**Dependence of the uniaxial stress of Ta2Nb2AsP3 (C2) on strain along [100] under uniaxial stress**

The question addressed here is at which strain along [100] under uniaxial stress the uniaxial stress of Ta2Nb2AsP3 (C2) comes to 6.60 GPa within 0.70 GPa. Calculations with PBE in GPAW provide the answer. Calculations are available only at the settings -2, -1, +1 and +2 %.

A first calculation at -2 % yields -7.72 GPa. Physical reasoning fixes the next step. The present value is too low, and more stretching needs more tensile stress, so the search continues with -1 %, giving -3.77 GPa. A linear estimate from the last two results places the target near +1.6 %. The closest setting available, +2 %, yields 6.94 GPa. This satisfies the tolerance, which concludes the search.